## Selection of a crystal by ionisation energy from sheets that contain selenium

This search looked for a crystal among 8 sheets that contain selenium whose ionisation energy came to 5.562 eV within 0.040 eV, calculating each candidate in turn with LDA in GPAW. Before these calculations, all structures had been relaxed using r2SCAN+rVV10.

The band gap of each candidate was known from earlier calculations and is listed in the table below.

| candidate | form | band gap (eV) |
|---|---|---|
| Ge2Sb2Se5 | single layer | 0.52 |
| Ge2TeSe | 2 layers | 0.89 |
| Ge2Bi2Se5 | 2 layers | 0.42 |
| SnSe | 3 layers | 0.77 |
| Sb4Te3Se3 | 2 layers | 0.23 |
| GeSnSeS | 2 layers | 0.87 |
| Sn2TeSe | 2 layers | 0.82 |
| PtSnSe4 | 3 layers | 0.37 |

Among sheets that contain selenium, a larger band gap had mostly gone with a lower ionisation energy in earlier results, and the candidates were chosen accordingly.

First, Ge2TeSe was calculated, giving 4.577 eV. This was too low, so a crystal with a smaller band gap came next: PtSnSe4, with 0.37 eV. It gave 5.561 eV. The target was met by PtSnSe4, at 5.561 eV, after two runs.